This search fixes the strain along [010] under uniaxial stress for which In4SbP3 (Amm2) reaches a mean nearest-neighbour distance of 2.6079 Å, give or take 0.0009 Å. Calculations: GFN1-xTB, tblite. We can run the calculations only at -1.2, 0, +1.2 and +2.4 %.

Starting point 0 %. Result: 2.6061 Å. The current value is too low. Because stretching a crystal usually moves its atoms apart, the search continues with +1.2 % and gets 2.6104 Å. The available settings offer no match. 0 % and +1.2 % are neighbours whose results enclose 2.6079 Å, and both miss it by more than the tolerance. The nearest is 0 %, which gives 2.6061 Å, and a straight line between the results crosses the target near +0.5 %.